Setting the share of Sn replaced by In to match a wanted formation energy for LuPtSn (P-62m)

This search looks for the share of Sn replaced by In that brings the formation energy of LuPtSn (P-62m) to -0.961 eV/atom within 0.006 eV/atom, using UPET 0.3.1 with PET-OMAD-S. You can choose from 0, 33.3, 66.7 and 100 %. Other settings cannot be run.

We start at 66.7 % and get -1.002 eV/atom. This is too low. To find out which way the value moves, we make a second run at 0 % and get -1.077 eV/atom. Since the value moved away from the target, we switch direction and calculate at 100 %, which gives -0.957 eV/atom. The result falls within the tolerance, which completes the search.